Searching films with (11-20) faces for a chosen electron affinity

Here the question is which of 12 films with (11-20) faces reaches an electron affinity of 2.8 eV, within 0.1 eV. We answer it by calculating one candidate after another with PBEsol in VASP 6.6.1. All calculations start from structures that PBE had already relaxed. The table below collects the band gap of every candidate, taken from earlier calculations.

<table>
<tr><th>candidate</th><th>crystal structure</th><th>film</th><th>band gap (eV)</th></tr>
<tr><td>BN(11-20)</td><td>wurtzite</td><td>7.7 Å</td><td>3.9</td></tr>
<tr><td>GaInSbAs(11-20)</td><td>P3m1</td><td>6.6 Å</td><td>0.7</td></tr>
<tr><td>YAlN2(11-20)</td><td>R3m</td><td>6.8 Å</td><td>1.4</td></tr>
<tr><td>Mg3ZnO4(11-20)</td><td>R-3m</td><td>7.6 Å</td><td>1.3</td></tr>
<tr><td>Al2Ga3P5(11-20)</td><td>R3m</td><td>5.8 Å</td><td>0.5</td></tr>
<tr><td>Si2GeSn(11-20)</td><td>R3m</td><td>8.2 Å, H-capped</td><td>1.0</td></tr>
<tr><td>AlBiO3(11-20)</td><td>R3c</td><td>5.4 Å</td><td>2.4</td></tr>
<tr><td>Sn4PbTe2S3(11-20)</td><td>R3m</td><td>8.6 Å</td><td>0.9</td></tr>
<tr><td>Al2PN(11-20)</td><td>P3m1</td><td>15.7 Å</td><td>0.5</td></tr>
<tr><td>MgCdTe2(11-20)</td><td>P3m1</td><td>4.6 Å</td><td>2.5</td></tr>
<tr><td>Li3As(11-20)</td><td>P6/mmm</td><td>4.5 Å</td><td>1.1</td></tr>
<tr><td>LiNbO3(11-20)</td><td>R3c</td><td>5.2 Å</td><td>3.3</td></tr>
</table>

Earlier results indicate that, within films with (11-20) faces, the electron affinity is mostly smaller where the band gap is larger. This trend guides the selection. We begin with Sn4PbTe2S3(11-20) and obtain 3.7 eV. To bring the result down, the next candidate is AlBiO3(11-20), whose band gap of 2.4 eV is larger. It gives 2.7 eV. The search therefore ends with this crystal, after two runs.